**Choosing the thickness of a film with (110) faces that gives BP (zinc blende) its target mean nearest-neighbour distance**

We seek the thickness of a film with (110) faces at which BP (zinc blende) has a mean nearest-neighbour distance of 1.922 Å (tolerance 0.002 Å). The mean nearest-neighbour distance is calculated with SevenNet-0, using SevenNet. Calculations can only be run at the following settings: 4.8, 9.6, 14.4 and 19.2 Å.

A first calculation at 14.4 Å yields 1.934 Å.

This is too high, and one run does not show which way to go, so a second run is made at 9.6 Å. It gives 1.922 Å.

This falls within the tolerance, which ends the search.